Search among 12 crystals of space group I-42d for a minimum direct gap of 4.255 eV within 0.100 eV, calculating one candidate at a time with HSE06 in the unnamed code. Formation energy for each candidate, from earlier calculations:

\begin{tabular}{lr}
\hline
candidate & formation energy (eV/atom) \\
\hline
InCuTe2 & -0.43 \\
GaAlAs2 & -0.54 \\
MgSiAs2 & -0.41 \\
ScCuTe2 & -0.83 \\
SiPbP2 & -0.03 \\
ScAgSe2 & -1.17 \\
YCuTe2 & -0.92 \\
LiGaS2 & -1.16 \\
ZnGeSb2 & -0.07 \\
BeGeN2 & -0.68 \\
GaCuS2 & -0.74 \\
LiInS2 & -1.08 \\
\hline
\end{tabular}

The choice is guided by earlier results for crystals of space group I-42d: where the formation energy is higher, the minimum direct gap is mostly smaller. Start with ZnGeSb2. Its minimum direct gap is 0.480 eV. The value lies below the target, and a candidate with a lower formation energy is taken: LiGaS2 (−1.16 eV/atom), which gives 4.196 eV. This crystal lies within tolerance of the target, and the search is complete.